Aim: find the biaxial strain in the (001) plane at which NbIr2BiS8 (Pmn2_1) has a mean nearest-neighbour distance of 2.4209 Å, within 0.0008 Å. The runs use r2SCAN+D3(BJ) in the unnamed plane-wave code. We can run at -2, -1, 0, +1 and +2 % and at no other settings.

The first run, at 0 %, gives 2.4155 Å. Current result too low. Physically, stretching a crystal usually moves its atoms apart. That points towards +2 %, which returns 2.4231 Å.

On a straight line through the last two results, the target would lie at about +1.4 %. The nearest setting to hand is +1 %. It gives 2.4193 Å. Neither +1 % nor +2 % is close enough, although 2.4209 Å lies between their results and no setting exists in between. The nearer of the two is +1 %, at 2.4193 Å. A linear estimate gives roughly +1.4 % for the target.